Finding the biaxial strain in the (0001) plane that gives Pb3Se2S (P-3m1) a wanted maximum zone-centre phonon frequency without LO shift

For Pb3Se2S (P-3m1) I look for the biaxial strain in the (0001) plane that brings the maximum zone-centre phonon frequency without LO shift to 200.2 cm⁻¹ within 0.5 cm⁻¹. The runs are r2SCAN calculations done in VASP. Calculations can be done at -1.5, -0.75, 0, +0.75 and +1.5 % and at no other settings.

A first calculation at 0 % yields 202.4 cm⁻¹.

Too high. To find the direction I need a second point, and at -1.5 % I obtain 207.2 cm⁻¹.

A straight line through the last two runs reaches the target at about +0.69 %. The nearest setting available is +0.75 %, which gives 199.9 cm⁻¹.

This is within the tolerance, so I stop here.